## Matching a target volume per atom in Ta2ReMoS8 (Cm) by varying the biaxial strain in the (100) plane

This search looks for the biaxial strain in the (100) plane that brings the volume per atom of Ta2ReMoS8 (Cm) to 18.590 Å³, with a tolerance of 0.070 Å³, using r2SCAN+D3(BJ) calculations run in VASP 6.6.1. The available settings for this search are -1.2, 0, +1.2 and +2.4 %, so the answer has to be taken from these alone.

A first calculation at +2.4 % gives a value of 19.087 Å³. With the value too high, the choice of the next setting follows from the fact that stretching a crystal usually gives it more volume. Accordingly, +1.2 % is tried next, and it yields 18.738 Å³.

The change was in the right direction but too small, so we go on to 0 % and obtain 18.392 Å³. Since the settings 0 % and +1.2 % are neighbours and their results bracket the target of 18.590 Å³ without either falling within the tolerance, no available setting satisfies the requirement. The closest is +1.2 %, which gives 18.738 Å³. A straight-line estimate puts the target at about +0.7 %.